# Which biaxial strain in the (010) plane brings the strain normal to the plane of GeBiSbTe4 (C2/m) to a set value

The question is which biaxial strain in the (010) plane gives GeBiSbTe4 (C2/m) a strain normal to the plane of 1.0 %, to within 0.1 %, and it is answered by PBEsol calculations in VASP. Here the available settings are -1, -0.5, +0.5 and +1 %, and results exist for no others.

We begin at +0.5 % and obtain -0.4 %. The result up to now is too low. It is known that a crystal that is stretched in a plane usually gets thinner across it, so the setting should be changed in that sense, and we therefore try -1 %, obtaining 1.0 %. That is close enough to the target, and the search is complete after two runs.